**Which of the crystals that contain zinc has the wanted band gap**

The task: among 11 crystals that contain zinc, find one with a band gap of 1.660 eV, within 0.100 eV. Each candidate is calculated in turn with HISS+SOC in the unnamed code. The geometry was not relaxed here. That step used r2SCAN beforehand.

Known beforehand is the mean atomic mass of each candidate:

```
candidate          mean atomic mass (u)
ZnGeP2 (I-42d)                       50
Cu2ZnSnSe4 (I-4)                     78
MgZn2Te3 (Cmc2_1)                    90
MgZn2O3 (Cmc2_1)                     34
ZnCu2GeSe4 (I-4)                     73
ZnBeGe2N4 (I-4)                      34
ZnCd5Te6 (P31m)                     116
ZnCd2S3 (P3m1)                       64
Zn5CdTe6 (P31m)                     100
ZnTe (wurtzite)                      96
ZnS (R3m)                            49
```

A rule from earlier results applies to crystals that contain zinc. Those with a higher mean atomic mass mostly have a smaller band gap. So the mean atomic mass guides the choice. The search begins with Zn5CdTe6. It gives 2.117 eV. Too high. We move to a higher mean atomic mass and pick ZnCd5Te6 (116 u). The result is 1.641 eV. That is close enough to 1.660 eV. The search ends after two runs.